Which pressure sets the density of LiV4BiO12 (P-1) to a given value

Question: at what pressure does the density of LiV4BiO12 (P-1) reach 4.957 g/cm³, within 0.030 g/cm³? I answered this with LDA+U calculations in SIESTA. Only 0, 2.5, 5, 7.5 and 10 GPa can be run, and nothing in between.

At 2.5 GPa the result is 5.082 g/cm³. Current result: too high. Pressure raises the density, so the correction points one way, and 0 GPa is the next run. It gives 4.960 g/cm³. This meets the target within the tolerance. Total: two runs.